## Finding the pressure that gives CaHfAl2O6 (R32) a chosen volume per atom

We look for the pressure that brings the volume per atom of CaHfAl2O6 (R32) to 9.479 Å³ within 0.020 Å³, using CHGNet 0.3.0+D3(BJ) in the chgnet package. Only 0, 2.5, 5, 7.5 and 10 GPa are available as settings for the runs.

The first run, at 5 GPa, gives 9.615 Å³. The current result is too high. We use the fact that pressure lowers the volume per atom and choose 10 GPa as the next setting. This run gives 9.382 Å³. Through the last two results, a straight line hits the target near 7.9 GPa. At 7.5 GPa, the nearest setting we can use, we get 9.490 Å³. We accept this result, since it falls within the tolerance around the target 9.479 Å³. The search ends after three runs.

Below, the runs appear in the order in which we perform them.

```
pressure (GPa)	volume per atom (Å³)
5	9.615
10	9.382
7.5	9.490
```